Finding the strain along [100] under uniaxial stress that gives SnSiO4 (Cmmm) the wanted minimum direct gap

The goal is a minimum direct gap of 3.642 eV for SnSiO4 (Cmmm), within 0.009 eV. We vary the strain along [100] under uniaxial stress and calculate each setting with HSE06@PBE in GPAW 26.7.0. All structures come from a prior relaxation with PBE. The workflow accepts only -1, -0.5, 0, +0.5 and +1 % as settings, so the answer has to come from this list.

The first run, at 0 %, gives 3.663 eV. The value is too high. With only one run we cannot tell the direction, so a second run at +1 % follows and gives 3.574 eV. We take +0.5 % next, as the target lies between the values at 0 % and +1 %. This run gives 3.619 eV. The search ends without a match. The neighbouring settings 0 % and +0.5 % bracket 3.642 eV, yet both results miss the tolerance. 0 % comes closest at 3.663 eV, and linear interpolation between the two puts the target at about +0.24 %.